The question was which of 13 crystals that contain sulfur came to a formation energy of -0.34 eV/atom, within 0.04 eV/atom. Candidates were calculated one after the other with PBEsol in SIESTA. Known beforehand, the mean atomic mass of each candidate is listed below.

| candidate | structure | mean atomic mass (u) |
|---|---|---|
| ZnHg2S3 | P3m1 | 94 |
| KCrS2 | R-3m | 39 |
| KLi4Ag3S4 | P-43m | 43 |
| YCuSO | R3m | 50 |
| Cd5Se2S3 | R3m | 82 |
| Hg6TeSe4S | P3m1 | 140 |
| MnS2 | Pnnm | 40 |
| Au2S3I | R-3m | 103 |
| NbCu3Te2S2 | Cmm2 | 75 |
| TiS2 | rutile | 37 |
| Hg4TeSeS2 | R3m | 134 |
| TiNb2VS8 | C2/m | 45 |
| BeGaAgS3 | P-1 | 47 |

Guide for the choice: in earlier results for crystals that contain sulfur, those with a higher mean atomic mass mostly also had a higher formation energy.

Run 1 was on BeGaAgS3. The formation energy came to -0.59 eV/atom. Below target, so the search went to NbCu3Te2S2, whose mean atomic mass of 75 u is higher. Result: -0.36 eV/atom. The value fell within the tolerance, so the search ended with this crystal.